To find the biaxial strain in the (110) plane that gives Ca4P2O (I4/mmm) a band gap of 2.81 eV (within 0.01 eV), I ran a series of GLLB-SC calculations in GPAW. The atomic positions and cell shapes were taken from a prior LDA relaxation. Runs can be set up at 0, +0.75, +1.5 and +2.25 %, but not at any setting other than these.

A first run at +1.5 % comes out at 2.90 eV. Since the result is too high and a single run cannot tell the direction, I checked +0.75 % as well. The result there is 2.83 eV.

That moved in the right direction but not far enough. Going further, to 0 %, gives 2.76 eV. The neighbouring settings 0 % and +0.75 % give results on either side of 2.81 eV, but both miss the tolerance, and there is nothing in between to try. The better of the two is +0.75 %, with 2.83 eV. Linear interpolation between them suggests the target would be reached at about +0.54 %.

For reference, the table below lists every run from above in the order they were run.

```
strain (%),band gap (eV)
1.5,2.90
0.75,2.83
0,2.76
```